The task was to find which of 14 crystals of space group I-4m2 that contain phosphorus had an elastic constant C11 of 183.0 GPa, within 3.0 GPa. The elastic constant C11 was calculated with PBEsol in VASP for one candidate at a time.

The table below lists the volume per atom of each candidate, taken from earlier calculations.

```
candidate   volume per atom (Å³)
Ga2In3P5                    23.2
CaLiGaP2                    18.0
Al2GaP3                     20.4
Al5As4P                     22.4
Ga2BAsP2                    17.7
Ga3P2N                      16.8
AlGa2P3                     20.2
Al4GaAs3P2                  21.8
Al3As2P                     22.1
In3P2N                      21.7
GaIn2Bi2P                   31.3
Al3P2N                      16.4
Ga2InAsP2                   22.7
In2BP3                      20.1
```

Earlier results for crystals of space group I-4m2 that contain phosphorus showed that those with a larger volume per atom mostly had a lower elastic constant C11, and this was used to guide the choice of candidates.

The first calculation was for Al4GaAs3P2, and the result was 143.1 GPa.

This was too low, so a crystal with a smaller volume per atom was chosen next: Ga2BAsP2, whose volume per atom was 17.7 Å³. It gave 185.0 GPa.

This identified the crystal that had been sought, so no more candidates were checked.